This entry looks for an effective hole mass of 0.810 mₑ, to within 0.070 mₑ, among 13 crystals that contain bismuth, calculating one candidate at a time with PBE in GPAW 26.7.0.

Known band gaps of the candidates, taken from earlier calculations:

\begin{tabular}{lrr}
\hline
candidate & structure & band gap (eV) \\
\hline
NbBiO4 & P2/c & 2.07 \\
Ca2Mg4Bi3As & Cm & 0.49 \\
TaBiSe4 & C2/c & 0.47 \\
LaAl2BiO6 & P-3m1 & 2.19 \\
CaMg2BiAs & P3m1 & 0.50 \\
LiTl2Bi3Se6 & C2/m & 0.41 \\
NaZr2BiO6 & Amm2 & 3.28 \\
Cs2TlBiBr6 & Fm-3m & 1.70 \\
LuTa2BiSe8 & Cm & 0.52 \\
TaPb2BiO6 & Amm2 & 1.80 \\
Cs4LiAgBi2 & C2/m & 0.66 \\
TlBiSeS & C2/m & 0.37 \\
Tl3BiSe3 & R3m & 0.98 \\
\hline
\end{tabular}

Previous data on crystals that contain bismuth link a larger band gap to a larger effective hole mass in most cases, and that steers which candidate comes next.

A first calculation on CaMg2BiAs returns 0.170 mₑ. Below target, so the next pick is Cs2TlBiBr6, whose band gap, 1.70 eV, is larger. Result: 0.180 mₑ. With the value too low, LaAl2BiO6 comes next for its larger band gap of 2.19 eV, and it gives 2.006 mₑ. The two most recent results, joined by a straight line, point to a band gap of roughly 1.87 eV. TaPb2BiO6, with 1.80 eV, is the nearest remaining candidate, and its calculation gave 0.683 mₑ. A linear estimate from the last two results places the target near a band gap of 1.84 eV. The closest remaining candidate is NbBiO4 (2.07 eV), which gives 0.844 mₑ. This is the crystal we were looking for, so the search stops here.